Searching crystals of space group R-3 for a target band gap

The task is to pick out, from 10 crystals of space group R-3, one with a band gap of 4.038 eV within 0.200 eV. The candidates are calculated singly with revPBE in GPAW. Before these calculations, we relaxed all structures with PBEsol. The mean atomic mass is already known for every candidate and is listed below.

| candidate | mean atomic mass (u) |
|---|---|
| Li8SnO6 | 18.0 |
| LiBi6Se8 | 126.2 |
| CsNbF6 | 42.5 |
| CsBrF6 | 40.9 |
| Rh3Se8 | 85.5 |
| Sb3Se8 | 90.6 |
| LiMo6Se8 | 81.0 |
| Li8HfO6 | 22.0 |
| Li8ZrO6 | 16.2 |
| Si3GeO8 | 23.7 |

Among crystals of space group R-3, a higher mean atomic mass has mostly gone with a smaller band gap in earlier results, so that is our guide here.

1. We began with LiBi6Se8, whose band gap comes out at 0.000 eV.
2. The result is below the target, so the next pick has a lower mean atomic mass. That is LiMo6Se8, with 81.0 u, and it gives 0.000 eV.
3. To bring the value up to the target, we chose a crystal with a lower mean atomic mass, namely Li8SnO6 at 18.0 u. The result is 4.198 eV.

That matches the target of 4.038 eV, so this crystal is our answer and the search is done.